To find a crystal among 10 crystals of space group P-1 with a minimum direct gap of 2.224 eV (within 0.030 eV), I calculated candidates one at a time using LDA in SIESTA 5.4.2. For the structures themselves, a prior relaxation with HSE06+D3 was used.

Each candidate's mean atomic mass is already available and listed here.

\begin{tabular}{lr}
\hline
candidate & mean atomic mass (u) \\
\hline
H5C5SN3 & 10 \\
H5C5N3O & 9 \\
H2C7S6 & 19 \\
HC4BrN & 20 \\
PdH12C12N2Cl4 & 14 \\
H4C8N & 9 \\
HC4NCl & 14 \\
NbS3 & 47 \\
HC4IN & 27 \\
H3C4S2NO & 13 \\
\hline
\end{tabular}

The choice is guided by a trend seen in earlier results for crystals of space group P-1: a higher mean atomic mass mostly goes with a smaller minimum direct gap. Starting with H3C4S2NO, the result is 1.203 eV. The value falls short, so the choice falls on H5C5N3O, which has a lower mean atomic mass of 9 u. It gives 2.209 eV. This crystal matches 2.224 eV within tolerance, which ends the search.